Al2Ga2InAs5 (Cm): choice of strain along [010] under uniaxial stress for a target mean nearest-neighbour distance

Question: which strain along [010] under uniaxial stress brings the mean nearest-neighbour distance of Al2Ga2InAs5 (Cm) to 2.4687 Å, within 0.0005 Å? Method: PET-OMAD-S in UPET. The settings that can be computed are -2, -1, 0, +1 and +2 %.

The first run, at 0 %, gives 2.4709 Å. The value so far is too high. It is known that stretching a crystal usually moves its atoms apart. The next setting is therefore −1 %. It gives 2.4685 Å. The search ends here, after two runs. The result is within the tolerance. Interpolating between runs gives about −0.92 % for exactly 2.4687 Å.